Finding the share of N replaced by As that gives BN (zinc blende) the mean nearest-neighbour distance we want

Suppose we want the mean nearest-neighbour distance of BN (zinc blende) to be 1.561 Å, give or take 0.030 Å. What share of N replaced by As is needed? Calculations with PET-OMAD-S, using UPET 0.3.1, will tell us. Each calculation has to use one of the settings listed here: 0, 25, 50, 75 and 100 %.

At 50 %, the first run comes out at 1.775 Å. That is too high, and a single run cannot tell us which way to go, so we make a second run at 100 %. It gives 2.069 Å. A straight line through the last two runs reaches the target at about 14 %. The nearest setting available is 25 %, which gives 1.689 Å. The last step went the right way but not far enough, so we go further, to 0 %. This gives 1.561 Å. That is close enough to the target of 1.561 Å, and we can stop.